To find the biaxial strain in the (0001) plane at which the volume per atom of CaAlCuSb2 (P3m1) comes to 26.42 Å³ (within 0.03 Å³), I ran SevenNet-0 calculations in SevenNet. The available runs are at -0.75, 0, +0.75 and +1.5 %, and computing at any other setting was not possible.

At 0 %, the first calculation comes out at 26.33 Å³. Here the physics helps: stretching a crystal usually gives it more volume. With the current value too low, the search moves to +1.5 %, giving 26.60 Å³.

A straight line through the last two runs reaches the target at about +0.50 %. The nearest available setting is +0.75 %, which gives 26.50 Å³. Since 0 % and +0.75 % are adjacent settings and their results straddle 26.42 Å³ without either landing within tolerance, there is nothing more to try. The nearest is +0.75 %, giving 26.50 Å³. Drawing a straight line between the two gives about +0.40 %.